A minimum direct gap of 1.11 eV, to within 0.06 eV, is wanted from among 8 crystals that contain thallium. The minimum direct gap is worked out in GPAW 26.7.0 with PW91, one crystal at a time. The structures had been relaxed beforehand with PBE. Each candidate's mean atomic mass is known beforehand. The values are as follows.

```
candidate	structure	mean atomic mass (u)
NbTl3Se4	I-43m	128
TlAsF6	R-3	49
ScTlS2	P6_3/mmc	78
Tl2SnPbICl5	Pmmm	104
TlAgTe	Pnma	147
TlReS4	I4_1/amd	86
Tl3PBr6	Fm-3m	112
GaTlSe2	I222	108
```

In earlier results for crystals that contain thallium, the minimum direct gap was mostly smaller where the mean atomic mass was higher. This rule, limited to crystals that contain thallium, informs the selection. First candidate: Tl3PBr6. It gives 0.66 eV. That is too low, so next comes a crystal with a lower mean atomic mass: Tl2SnPbICl5, at 104 u. It gives 1.02 eV. Below the target, so the search moves to a lower mean atomic mass. TlReS4, with 86 u, gives 1.11 eV. The crystal matches the target of 1.11 eV, so no further crystals need checking.